Here the search runs over 11 crystals of three elements. The aim is a mean nearest-neighbour distance of 2.0006 Å, within 0.0400 Å, and each candidate is calculated separately with rev-vdW-DF2 in VASP. Before any calculation, we have the mean atomic mass of each candidate, as listed below.

| candidate | structure | mean atomic mass (u) |
|---|---|---|
| AsPO4 | Pnma | 28.32 |
| Ni3Pt2Ru3 | P4mm | 108.68 |
| NiRuSn8 | I-4c2 | 110.94 |
| Sc3InB | Pm-3m | 52.10 |
| GeSn3C4 | Pmm2 | 59.60 |
| Zn3CdS4 | P4mm | 54.60 |
| ZnSnS2 | Pm | 62.05 |
| GaCuO2 | P4mm | 41.32 |
| GePb3C4 | Pmm2 | 92.78 |
| NiH2O2 | P3m1 | 18.54 |
| WMo3S8 | P-6m2 | 60.68 |

The choice is guided by what earlier results show for crystals of three elements: a higher mean atomic mass usually comes with a larger mean nearest-neighbour distance.

The search starts with GePb3C4. Its mean nearest-neighbour distance is 2.0624 Å. The result lies above the target. We therefore turn to a crystal with a lower mean atomic mass, namely ZnSnS2 (62.05 u), and obtain 2.3817 Å. Contrary to the rule of thumb, ZnSnS2 lies further from the target. Evidently the mean atomic mass is not the whole story, and we continue. Since the value is too high, the next candidate is GaCuO2, with a lower mean atomic mass of 41.32 u. Its result is 1.9964 Å. With this, the crystal that matches the target of 2.0006 Å has been found.